### A target elastic constant C12 among crystals of space group I-4m2

Among 14 crystals of space group I-4m2, I look for one with an elastic constant C12 of 56.26 GPa, allowing 1.00 GPa either way. Each candidate is calculated separately with r2SCAN in VASP. Earlier calculations give the volume per atom of each candidate, listed in the table below.

| candidate | volume per atom (Å³) |
|---|---|
| GaIn2Sb2P | 29.79 |
| In2CuAsSe2 | 25.90 |
| Cd3Se2S | 27.71 |
| Al4GaAs3N2 | 17.16 |
| In2BAsP2 | 21.18 |
| In3SbAs2 | 30.68 |
| Al3As2N | 17.71 |
| GaIn2Bi2P | 31.76 |
| Ga2InAs3 | 24.60 |
| LaNbSiGeO8 | 12.38 |
| Sc2AgAsSe2 | 27.82 |
| In2AgAsSe2 | 28.25 |
| GaIn2AsP2 | 24.66 |
| GaIn2As2P | 25.60 |

Among crystals of space group I-4m2, a larger volume per atom mostly goes with a lower elastic constant C12, as earlier results show. This tells me which candidate to try.

1. The first candidate is In3SbAs2. Its elastic constant C12 comes out as 24.24 GPa.
2. The value falls short of the target, so I move to Al4GaAs3N2, whose volume per atom of 17.16 Å³ is smaller. The calculation gives 56.45 GPa.

That matches the target of 56.26 GPa, and I stop after two runs.